A crystal with an effective electron mass of 0.431 mₑ within 0.030 mₑ is sought among 14 crystals that contain tellurium. The calculations, performed one candidate at a time, employ PBE in CP2K. Structural relaxation preceded the present calculations and was carried out with PBEsol. The following table gives the band gap of the candidates, taken from previous calculations.

| candidate | band gap (eV) |
|---|---|
| NaAlTe2 (I4/mcm) | 1.3 |
| GaTlTeSe (P4/mbm) | 0.4 |
| Ba2WTeO8 (I-4) | 3.3 |
| Zn2TeS (P-4m2) | 1.0 |
| Cd6Te5Se (P3m1) | 0.5 |
| Zn6Te5Se (P3m1) | 0.7 |
| CaTe (rock salt) | 1.4 |
| K4TeO5 (P-1) | 1.8 |
| Zn2TeSe (Pmn2_1) | 0.9 |
| CdPbTe2 (Cm) | 0.8 |
| Li2TeO4 (Cmcm) | 2.3 |
| Na4TeO5 (P-1) | 2.0 |
| K4TeSe (R-3m) | 2.1 |
| ZnCd6Te6S (Cm) | 0.7 |

For crystals that contain tellurium, prior data suggest that the band gap and the effective electron mass rise together: a larger band gap mostly coincides with a larger effective electron mass. This relation is used to guide the search.

Calculation of the effective electron mass of CdPbTe2, the first candidate, gives 0.780 mₑ.

The result being too high, the search proceeds to GaTlTeSe, whose band gap of 0.4 eV is smaller. It returns 0.405 mₑ.

This identifies the crystal sought, and no further candidates need to be examined.